The aim is to find which of 14 point defects in crystals that contain gallium has a substitution energy of 0.495 eV, within 0.100 eV. The substitution energy is calculated for one candidate at a time with PET-OMat-S in UPET.

Earlier calculations give the following values of change in volume per atom for the candidates.

| candidate | crystal structure | defect | change in volume (%) |
|---|---|---|---|
| AlGa2InO6 | R3 | Mg-doped, cell of 40 atoms | 1.556 |
| GaInP2 | P3m1 | Cd-doped, cell of 36 atoms | -0.183 |
| AlGa3In2As6 | Pm | Ge-doped, cell of 24 atoms | 0.750 |
| GaCuSe2 | P3m1 | Al-doped, cell of 36 atoms | -0.185 |
| Ga2InN3 | Cm | Pb-doped, cell of 24 atoms | 1.880 |
| GaInO3 | R3c | Si-doped, cell of 40 atoms | -0.505 |
| GaBSb2 | R3m | Si-doped, cell of 28 atoms | -2.950 |
| Ga2In2SbAs3 | R3m | Sn-doped, cell of 32 atoms | 0.517 |
| Ga2InAs3 | Cmc2_1 | Zn-doped, cell of 24 atoms | -0.451 |
| Mg4GaBi | R-3m | Zn-doped, cell of 24 atoms | -0.987 |
| Al3Ga3SbAs5 | P3m1 | Si-doped, cell of 36 atoms | -0.325 |
| GaFe3 | Fm-3m | Ge-doped, cell of 32 atoms | -0.363 |
| AlGa2N3 | P6_3mc | Hg-doped, cell of 36 atoms | 2.552 |
| Al2Ga3As5 | R3m | Bi-doped, cell of 30 atoms | 2.324 |

For point defects in crystals that contain gallium, earlier results show that a larger change in volume per atom mostly goes with a higher substitution energy, and the choice of candidates followed this trend. Starting with Si-doped GaInO3, the calculated substitution energy is -1.206 eV. Because this is too low, we move to a larger change in volume per atom and calculate Mg-doped AlGa2InO6, whose change in volume per atom is 1.556 %. This gives 1.890 eV. A linear estimate from the last two results points to a change in volume per atom of about 0.627 %. The closest remaining candidate is Sn-doped Ga2In2SbAs3, with 0.517 %, which gives 0.460 eV. This crystal is therefore the one the search was looking for.